Target density within a set of crystals of two elements

The task is to find, among 9 crystals of two elements, one with a density of 7.67 g/cm³ within 0.20 g/cm³. The density is calculated with PBE in the unnamed code, candidate by candidate.

Known mean atomic masses of the candidates:

| candidate | structure | mean atomic mass (u) |
|---|---|---|
| CsAs3 | Cu3Au type | 89.42 |
| GaSe3 | I4/mcm | 76.66 |
| BaBe | Fmmm | 73.17 |
| Ba4N | Pm-3m | 112.67 |
| Y3Ge | Cu3Au type | 84.84 |
| Be3Se4 | Pmn2_1 | 48.99 |
| Ga3O | Cu3Au type | 56.29 |
| Ca3P | Cu3Au type | 37.80 |
| Nb3Tl | Pm-3n | 120.77 |

Earlier results for crystals of two elements show that those with a higher mean atomic mass mostly have a higher density. This guides the choice.

1. Run 1, GaSe3: 4.07 g/cm³.
2. This is too low, so next is a crystal with a higher mean atomic mass: Ba4N, with 112.67 u. It gives 4.52 g/cm³.
3. Since the value is too low, we pick Nb3Tl, whose mean atomic mass is higher at 120.77 u. The result is 10.49 g/cm³.

With all three runs done, the search has not reached its target of 7.67 g/cm³. The mean atomic mass sought should fall between 112.67 u and 120.77 u, as the results and the search rule indicate, but the untried candidates all lie outside that range. The closest value, 10.49 g/cm³, belongs to Nb3Tl.